**Search among films with (110) faces for a given surface energy**

We screen 9 films with (110) faces for a surface energy of 0.9 J/m², within 0.1 J/m², calculating one candidate after another with rev-vdW-DF2 in CP2K. Earlier calculations give the mean nearest-neighbour distance of each candidate, listed below.

```
candidate,crystal structure,film,mean nearest-neighbour distance (Å)
CaCl2(110),fluorite,9.4 Å,2.7767
CaHg(110),CsCl type,15.8 Å,3.2422
ZnTe(110),zinc blende,4.3 Å,2.6086
HfPdBi(110),I4mm,14.3 Å,2.8356
TiNbGa2(110),Pmmm,9.1 Å,2.7392
YSc2In2N5(110),C2/m,9.4 Å,2.1562
HfTiN2(110),P4/mmm,8.8 Å,2.1104
W(110),bcc,13.4 Å,2.6995
MgO(110),rock salt,7.4 Å,2.0716
```

Among films with (110) faces, a larger mean nearest-neighbour distance has mostly gone with a lower surface energy in earlier results. The search uses this as a guide.

1. The first candidate is TiNbGa2(110), with a surface energy of 1.7 J/m².
2. Since the value exceeds the target, HfPdBi(110) follows, with a larger mean nearest-neighbour distance (2.8356 Å) and a result of 1.2 J/m².
3. The value is above the target. A candidate with a larger mean nearest-neighbour distance, CaHg(110) at 3.2422 Å, gives 0.7 J/m².

The search closes without a hit. Its rule and the data so far call for a mean nearest-neighbour distance in the range 2.8356 Å to 3.2422 Å to reach 0.9 J/m². No untried candidate lies in that range. The best result, from three runs, was 0.7 J/m² for CaHg(110).